Biaxial strain in the (001) plane at which GaAlSb2 (P-4m2) attains the wanted volume per atom

At which biaxial strain in the (001) plane does the volume per atom of GaAlSb2 (P-4m2) come to 29.16 Å³, within 0.03 Å³? This is answered by PBEsol calculations carried out in VASP. Results can be obtained at 0, +0.75, +1.5 and +2.25 % and at no intermediate or additional settings.

The first run, at 0 %, gives 28.96 Å³. It is known that stretching a crystal usually gives it more volume. With the current value too low, +0.75 % was therefore chosen next, and 29.18 Å³ was obtained. With this, 29.16 Å³ is matched within the tolerance after two runs, and the search is closed. From interpolation between the runs, about +0.682 % would give exactly 29.16 Å³.